For Nb2Si3C5 (Imm2), the share of C replaced by B is sought at which the lattice parameter b comes to 16.272 Å (within 0.030 Å). Calculations with PBEsol in the unnamed plane-wave code were used for this. Runs can only be performed at the following settings: 0, 4, 10 and 20 %.

A first calculation was made at 0 %, giving 16.004 Å. A result that is too low at the edge of the range leaves only one direction open. Accordingly, 4 % was chosen next, giving 16.122 Å. The linear estimate based on the last two points is about 9.1 %. Since 10 % is the nearest setting that can be used, it was run next and yields 16.278 Å. That lies within the tolerance, and no further runs were needed.